At what pressure does the density of MgSi2GeN4 (I-4) come to 4.2 g/cm³? A result within 0.1 g/cm³ is accepted, and each run is made with PBEsol in VASP. It is assumed that runs are possible at 0, 4, 8 and 16 GPa and at no other settings.

The first run, at 0 GPa, gives 3.8 g/cm³. The next setting is fixed by the observation that pressure raises the density. As the present value is too low, the run is made at 8 GPa. It gives 4.0 g/cm³. Drawing a straight line through the two most recent results places the target at about 16.0 GPa. The calculation is carried out at 16 GPa, the setting closest to this, giving 4.2 g/cm³. Since this lies within the tolerance, no further run is needed.